Among 12 films with (001) faces, find one with a minimum direct gap of 3.7 eV to within 0.2 eV. Each candidate needs its own r2SCAN calculation in the unnamed plane-wave code.

Earlier calculations give the mean nearest-neighbour distance of each candidate. They are listed below.

| candidate | crystal structure | film | mean nearest-neighbour distance (Å) |
|---|---|---|---|
| GeSnO4(001) | P2_1/c | 7.7 Å | 1.856 |
| LaBiO4(001) | C2/c | 6.2 Å | 2.133 |
| MgNb2S4(001) | Pnnm | 8.4 Å | 2.431 |
| BaO2(001) | I4/mmm | 6.9 Å | 1.874 |
| PtSbAs(001) | P2_13 | 6.2 Å | 2.500 |
| HfTe2(001) | Fd-3m | 8.4 Å | 2.818 |
| SiO2(001) | P4_12_12 | 21.1 Å | 1.599 |
| Li2SO4(001) | P2_1/c | 7.9 Å | 1.595 |
| RbF(001) | rock salt | 5.7 Å | 2.734 |
| ScVO4(001) | I4_1/a | 5.3 Å | 1.772 |
| Sr10N5Cl2F3(001) | – | 13 Å, Cl at the surface | 2.572 |
| NbGaO4(001) | P2/c | 12.4 Å | 1.895 |

Among films with (001) faces, a larger mean nearest-neighbour distance mostly goes with a smaller minimum direct gap. We use this to choose the next candidate.

Our first choice is NbGaO4(001). The calculation gives 3.1 eV.

A smaller mean nearest-neighbour distance should bring the value up. So we try ScVO4(001), at 1.772 Å. The result is 3.3 eV.

The result is below the target. We move to SiO2(001), with a smaller mean nearest-neighbour distance of 1.599 Å. Its result is 4.6 eV.

The search ends here without a match. The results so far and the rule behind the search suggest that the wanted crystal should have a mean nearest-neighbour distance between 1.599 Å and 1.772 Å. None of the untried candidates falls in that range. The closest result was that of ScVO4(001), at 3.3 eV.